Finding a crystal with a chosen effective electron mass among crystals of four elements

Which of 10 crystals of four elements has an effective electron mass of 0.23 mₑ, within 0.03 mₑ? We calculate the effective electron mass with PBE in CP2K, one candidate at a time. Earlier calculations provide the band gap of every candidate, as listed here.

| candidate | structure | band gap (eV) |
|---|---|---|
| MgCdSn2O6 | Cm | 1.126 |
| HfSi2SnO8 | Immm | 2.165 |
| HfPbSO2 | P4/mmm | 1.451 |
| TiPbSO2 | P4mm | 1.015 |
| ZrHf2Pb3O9 | Amm2 | 2.598 |
| Sr2AlSbO6 | Fm-3m | 1.523 |
| Li4ZrS3O | Cmc2_1 | 2.632 |
| ScAl2InN4 | P2/m | 1.859 |
| BaMgTi2O6 | R3m | 2.592 |
| Al5GaSb2As4 | Cm | 0.998 |

When choosing among crystals of four elements, it helps that a larger band gap has mostly gone with a larger effective electron mass in earlier results for such crystals. We let this guide the search. The first candidate is ScAl2InN4, and its effective electron mass comes out at 0.55 mₑ. Too high. The next candidate should have a smaller band gap, so we pick Sr2AlSbO6, with 1.523 eV, and get 0.26 mₑ. The search ends with Sr2AlSbO6, whose result of 0.26 mₑ meets the target of 0.23 mₑ after two runs.